## Tuning the mean nearest-neighbour distance of HfSe2 (single layer) by biaxial strain in its plane

Goal: a mean nearest-neighbour distance of 2.6608 Å (within 0.0009 Å) for HfSe2 (single layer), reached by changing the biaxial strain in its plane. Calculations were done with PBEsol in VASP. The possible settings were -0.8, 0, +0.8 and +1.6 %, and runs were restricted to these.

A first run was made at 0 % and gave 2.6544 Å.

Because stretching a crystal usually moves its atoms apart and the last result was too low, the next setting followed directly: +1.6 %. Its run gave 2.6666 Å.

Following a straight line through the last two points, the target should be reached near +0.84 %. We used +0.8 %, the nearest available setting, and obtained 2.6605 Å.

This was within the tolerance, so the search ended after three runs.